## Searching among crystals of space group I-4m2 that contain phosphorus for a target density of states near the Fermi level

Which of 11 crystals of space group I-4m2 that contain phosphorus has a density of states near the Fermi level of 0.33 states/eV per atom, within 0.02 states/eV per atom? To find out, the density of states near the Fermi level was calculated for one candidate after another with PBE in VASP 6.6.1.

Earlier calculations give the mean nearest-neighbour distance for every candidate, as shown in the following table.

| candidate | mean nearest-neighbour distance (Å) |
|---|---|
| CeFeCoP2 | 2.37 |
| YCoCuP2 | 2.43 |
| GaSb2As2P | 2.62 |
| MgNiPCl | 2.43 |
| MgCuPCl | 2.49 |
| GaSb2P3 | 2.54 |
| CaNiPCl | 2.50 |
| ZnNiPCl | 2.36 |
| CaFeCoP2 | 2.37 |
| Ga3Sb2P5 | 2.48 |
| CaMnFeP2 | 2.38 |

In earlier results for crystals of space group I-4m2 that contain phosphorus, the mean nearest-neighbour distance and the density of states near the Fermi level mostly move in opposite directions, with a larger mean nearest-neighbour distance going with a lower density of states near the Fermi level, and this guided the choice. The search started with Ga3Sb2P5, giving a density of states near the Fermi level of 0.17 states/eV per atom. As this is too low, a crystal with a smaller mean nearest-neighbour distance was needed, and YCoCuP2, at 2.43 Å, gives 0.34 states/eV per atom. With 0.34 states/eV per atom, YCoCuP2 is close enough to 0.33 states/eV per atom, and the search finished after two runs.